**Among crystals of three elements: a crystal with a target mean nearest-neighbour distance**

Among 16 crystals of three elements, the one with a mean nearest-neighbour distance of 1.93 Å, within 0.03 Å, is sought. The mean nearest-neighbour distance is calculated for one candidate at a time, with LDA in SIESTA 5.4.2. The mean atomic mass is already known for each candidate. It is listed below.

```json
[
  {"candidate": "KMgF3", "structure": "cubic perovskite", "mean atomic mass (u)": 24.1},
  {"candidate": "TaNbN", "structure": "P4/nmm", "mean atomic mass (u)": 96.0},
  {"candidate": "Hf2CoPd", "structure": "Heusler", "mean atomic mass (u)": 130.6},
  {"candidate": "Al4CoCu", "structure": "C2/m", "mean atomic mass (u)": 38.4},
  {"candidate": "Ga2PbO4", "structure": "Ama2", "mean atomic mass (u)": 58.7},
  {"candidate": "WSnO5", "structure": "I4mm", "mean atomic mass (u)": 54.6},
  {"candidate": "SrZn2As2", "structure": "P-3m1", "mean atomic mass (u)": 73.6},
  {"candidate": "AlInPt", "structure": "half-Heusler", "mean atomic mass (u)": 112.3},
  {"candidate": "MgAl2O4", "structure": "spinel", "mean atomic mass (u)": 20.3},
  {"candidate": "ZrWO5", "structure": "Pm", "mean atomic mass (u)": 50.7},
  {"candidate": "In3SbAs2", "structure": "I-4m2", "mean atomic mass (u)": 102.7},
  {"candidate": "InNi3Sn2", "structure": "P6/mmm", "mean atomic mass (u)": 88.1},
  {"candidate": "In2CuAg", "structure": "P-6m2", "mean atomic mass (u)": 100.3},
  {"candidate": "AlIn4P5", "structure": "R3m", "mean atomic mass (u)": 64.1},
  {"candidate": "InAlSb2", "structure": "P3m1", "mean atomic mass (u)": 96.3},
  {"candidate": "Sc2SnTe4", "structure": "R-3m", "mean atomic mass (u)": 102.7}
]
```

Among crystals of three elements, a higher mean atomic mass has mostly been found together with a larger mean nearest-neighbour distance. The choice of candidates is guided by this.

The first candidate is Al4CoCu. Its mean nearest-neighbour distance comes out as 2.52 Å. Too high a value is found. Next comes MgAl2O4, whose mean atomic mass is lower, at 20.3 u. The result is 1.91 Å. With this crystal, the search is complete after two runs.